Choosing the strain along [001] under uniaxial stress to tune the uniaxial stress of FeNiPt2 (Pmmm)

Question: which strain along [001] under uniaxial stress gives FeNiPt2 (Pmmm) a uniaxial stress of 2.95 GPa, to within 0.30 GPa? Runs with LAMMPS at the EAM level settle it. We can run at -2.4, -1.2, +1.2 and +2.4 % and at no other setting.

At +1.2 %, the starting value is 1.64 GPa. With the value too low and given that more stretching needs more tensile stress, the search continues at +2.4 %: 2.83 GPa. The result is within tolerance, which ends the search after two runs.